At which pressure does the band gap of SiS2 (I-42d) come to 3.227 eV, within 0.040 eV? I answered this with calculations using rSCAN in GPAW. Only 0, 1.5, 3 and 6 GPa can be used as settings.

The first run, at 6 GPa, gives 2.714 eV. The value from the first run, taken at an end of the range, was too low. The settings left to try all lie on the same side of it. Of these, 3 GPa is next, with a result of 3.025 eV.

A straight line through the last two runs reaches the target at about 1.1 GPa. The nearest available setting is 1.5 GPa, which gives 3.246 eV. The value is within the tolerance, so the search was complete after three runs.